The aim was to find the biaxial strain in the (001) plane at which Ta3NbO10 (Cm) attained a strain normal to the plane of 0.816 % within 0.100 %. Calculations were performed with r2SCAN in VASP. Only the settings -1.6, -0.8, +0.8 and +1.6 % were available for the calculations.

The search began at +0.8 %, which gave -0.489 %. The next step followed from the fact that a crystal that is stretched in a plane usually gets thinner across it. Given that the value so far was too low, -1.6 % was evaluated and produced 1.056 %. Since the target fell between the values obtained at -1.6 % and +0.8 %, an intermediate run at -0.8 % followed and yielded 0.528 %. No available setting met the target. The target of 0.816 % lay between the results for -1.6 % and -0.8 %, which are neighbouring settings, but neither result fell within the tolerance. The closest was -1.6 %, with 1.056 %. Linear interpolation between the two results placed the target at about -1.24 %.